**Sb2Se3 (sheet): control of the film height by variation of the share of Se replaced by I**

The question addressed here is which share of Se replaced by I yields a film height of 5.66 Å for Sb2Se3 (sheet), within 0.03 Å. It is answered by LDA calculations in VASP. The settings accessible to the calculations are restricted to 0, 5.56, 8.33 and 16.67 %.

At 5.56 %, a value of 5.85 Å is obtained.
The result exceeds the target. The direction of change cannot be inferred from one run alone, so a second run is made at 16.67 %. It gives 5.66 Å.
This result meets the target within the tolerance. The search was accordingly concluded, two runs having been made in all.